Problem: at which strain along [001] under uniaxial stress does the volume per atom of ScInN2 (P4/mmm) reach 12.083 Å³, within 0.009 Å³? Calculations with PBEsol in the unnamed code answer this. Only the following settings are available: 0, +1, +2 and +3 %.

Run one is made at 0 % and gives 11.905 Å³. The value so far is too low. Since stretching a crystal usually gives it more volume, the next setting is +2 %, which gives 12.018 Å³. A straight line through the last two runs reaches the target at about +3.2 %. The nearest available setting is +3 %, which gives 12.080 Å³. This is within the tolerance, so the search ends here.